## ScSe (rock salt): adjusting strain along [111] under uniaxial stress to reach a set Fermi velocity

This search aimed to find the strain along [111] under uniaxial stress that brings the Fermi velocity of ScSe (rock salt) to 6.440 ×10⁵ m/s, within 0.006 ×10⁵ m/s. All runs used WC in SIESTA 5.4.2. Runs were only possible at 0, +0.8, +1.6 and +2.4 %.

The search began at +2.4 %. The result was 6.404 ×10⁵ m/s. After the first run at the end of the range gave too low a value, the only settings left were on one side of it. We ran +0.8 % next. The result was 6.484 ×10⁵ m/s. A linear estimate from the last two runs gave about +1.68 %. At +1.6 %, the nearest available setting, the result was 6.440 ×10⁵ m/s. It lay within the tolerance, and the search stopped there.